**Finding a chosen effective hole mass in one of the crystals of space group I4mm that contain oxygen**

Candidates: 10 crystals of space group I4mm that contain oxygen. Wanted: an effective hole mass of 0.4 mₑ, tolerance 0.1 mₑ. The effective hole mass is computed candidate by candidate with PBEsol in GPAW 26.7.0. Table of minimum direct gaps, one per candidate, from earlier calculations:

```
candidate  minimum direct gap (eV)
TiSnPb2O6                    2.591
HfSnPb2O6                    2.623
ZrTiGe2O6                    2.539
SrTi2PbO6                    2.058
ZrHfPb2O6                    2.534
Ca4SbPO                      1.252
ZrSnPb2O6                    2.573
ZrTiSn2O6                    2.240
BaZr2PbO6                    3.315
Ca4BiSbO                     1.102
```

Guide for this search: among crystals of space group I4mm that contain oxygen, those with a larger minimum direct gap mostly have a larger effective hole mass. This comes from earlier results.

1. The search starts with ZrTiGe2O6, which gives 0.6 mₑ.
2. That is too high. Next comes a crystal with a smaller minimum direct gap: SrTi2PbO6, at 2.058 eV. It gives 1.0 mₑ.
3. The rule of thumb fails for SrTi2PbO6. Other factors besides the minimum direct gap matter. The search continues. Because the last result is too high, the search moves to a crystal with a smaller minimum direct gap, namely Ca4BiSbO (1.102 eV). The result is 0.2 mₑ.
4. By a straight line through the last two points, the target lies at a minimum direct gap of about 1.341 eV. The next pick is Ca4SbPO (1.252 eV), which gives 0.3 mₑ.

The target was 0.4 mₑ. This crystal meets it. No further candidates are needed.